# Finding the biaxial strain in the (0001) plane at which TiCd2SnO6 (R3) reaches a target band gap

Calculations with r2SCAN in GPAW determine at which biaxial strain in the (0001) plane the band gap of TiCd2SnO6 (R3) reaches 2.84 eV within 0.01 eV. Runs exist for -1.6, -0.8, 0, +0.8 and +1.6 % and for no other setting.

At 0 %, the first run yields 2.78 eV. The value is too low. Since a single run gives no direction, a second run follows at +0.8 %, giving 2.73 eV. A linear estimate from the last two runs puts the target at about -0.96 %. The nearest setting available is -0.8 %, which gives 2.84 eV. The target of 2.84 eV is thus met within tolerance, after three runs.